## Tuning the Fermi velocity of ZnCuO2 (P3m1) by strain along [1-100] under uniaxial stress

Target: a Fermi velocity of 2.150 ×10⁵ m/s ± 0.006 ×10⁵ m/s for ZnCuO2 (P3m1). Parameter varied: strain along [1-100] under uniaxial stress. Method: vdW-DF-cx, SIESTA 5.4.2. The available settings are limited to -2, -1, 0, +1 and +2 %, and each run uses one of these.

First setting: +1 %. Result: 2.090 ×10⁵ m/s. The result lies below the target. A single run cannot indicate the direction of change, so a second is made at 0 %, returning 2.127 ×10⁵ m/s. Estimate (straight line through the last two runs): about -0.6 %. Next run at -1 %, nearest available. Result: 2.150 ×10⁵ m/s. This is within the tolerance, and the search ends.

For reference, the complete set of runs is given below in the order of execution.

```
strain (%)  mean Fermi velocity (×10⁵ m/s)
1                                    2.090
0                                    2.127
-1                                   2.150
```